Screening crystals of space group Imm2 for a specified volume per atom

Of 9 crystals of space group Imm2, which reaches a volume per atom of 33.34 Å³, within 0.90 Å³? Calculations with PET-MAD-S 1.6 in UPET answer this, one candidate at a time.

Each candidate is listed with its known mean atomic mass:

| candidate | mean atomic mass (u) |
|---|---|
| GaIn2Bi3 | 154.4 |
| Sc4Cu4Se7S | 63.7 |
| Ga5Sb2As2P | 77.3 |
| TiNb2CN2 | 45.6 |
| W3Si5Ge | 85.0 |
| AlGaTlP3 | 65.7 |
| Zn3Hg2Te4Se | 118.7 |
| B3As2N | 32.7 |
| AlGa4Sb5 | 91.5 |

For crystals of space group Imm2, earlier results link a higher mean atomic mass to a larger volume per atom in most cases. The choice follows this rule. First candidate: Ga5Sb2As2P. Its volume per atom comes out as 24.53 Å³. The result lies below the target, so Zn3Hg2Te4Se is tried next, as its mean atomic mass is higher (118.7 u). It gives 29.98 Å³. Drawing a straight line through the two most recent results points to a mean atomic mass of roughly 144.2 u. Among the candidates left, GaIn2Bi3 lies closest, at 154.4 u, and its calculation returned 36.20 Å³. No crystal met the search. The wanted mean atomic mass, inferred from the results and the rule guiding the search, lies between 118.7 u and 154.4 u. No remaining candidate has a value in that range. The result nearest to it was GaIn2Bi3's, 36.20 Å³.